# Finding a wanted density among crystals of four elements

The aim is to find, among 8 crystals of four elements, one with a density of 5.27 g/cm³ ± 0.30 g/cm³. Candidates are calculated one by one with SevenNet-l3i5 in SevenNet 0.13.0. Known values of the mean atomic mass for all candidates:

```
candidate   structure  mean atomic mass (u)
HfFeNiSi2        Cccm                  69.8
GaBiTeO6         P312                  55.8
LaNb2AlO8          C2                  40.0
Ti2MnCdO6          R3                  35.9
PdPt3SiGe3         Pm                 117.2
Mg2Zn2OF6        Pmmn                  28.1
GaIn4AsP4          Cm                  72.8
ZrHfWN3          P3m1                  82.6
```

For crystals of four elements, a higher mean atomic mass mostly goes with a higher density. The choice of candidate follows this.

A first calculation on HfFeNiSi2 gives 8.50 g/cm³.

This is too high. A crystal with a lower mean atomic mass is next: LaNb2AlO8, with 40.0 u. It gives 5.55 g/cm³.

This crystal matches the target. No further candidates are needed.